Target lattice parameter c of SiGe (wurtzite): search over share of Si replaced by Sn

For SiGe (wurtzite), the share of Si replaced by Sn is to be found at which the lattice parameter c equals 6.74 Å to within 0.03 Å. The question is answered by calculations with PBEsol, using the unnamed code. No settings other than 0, 33.3, 50, 83.3 and 100 % were considered in the calculations.

First, a run at 100 % is performed, giving 7.09 Å.

A value that was too high was obtained in the first run, which used one of the two extreme settings. The remaining candidates all lay on one side, and 50 % was taken next. The result was 6.75 Å.

The deviation from the target is within the tolerance. The search was therefore closed.